We determine, with PBEsol calculations in VASP, the biaxial strain in the (010) plane that brings the density of TaNbAl6 (Cmmm) to 6.01 g/cm³ within 0.01 g/cm³. The available settings are limited to -2.25, -1.5, -0.75 and 0 %.

The search begins at 0 %, with a result of 5.79 g/cm³. So far the value is too low. The next setting, -1.5 %, is chosen on the side indicated by the fact that stretching a crystal usually lowers its density, and it gives 5.93 g/cm³. From a linear estimate through the last two points, the target lies at about -2.36 %. The run at the nearest available setting, -2.25 %, gives 6.01 g/cm³. At -2.25 % the value is 6.01 g/cm³, which meets the target of 6.01 g/cm³. The search took three runs.